### Effect of biaxial strain in the (0001) plane on the volume per atom of SnSeS (P3m1)

This section determines, by CHGNet 0.3.0+D3(BJ) calculations in the chgnet package, the biaxial strain in the (0001) plane for which the volume per atom of SnSeS (P3m1) is 23.210 Å³, within 0.030 Å³. The setting can take only the values -2.4, -1.2, 0 and +1.2 %, and no others are available for calculation.

A first calculation at −2.4 % gives a value of 23.055 Å³. At this stage the result was too low. It is known that stretching a crystal usually gives it more volume. Accordingly, the search moved to −1.2 %, where the calculated value was 23.218 Å³.

As this is within the tolerance of the target value, no further runs were made. The search required two runs. Interpolation between the runs places exactly 23.210 Å³ at about −1.26 %.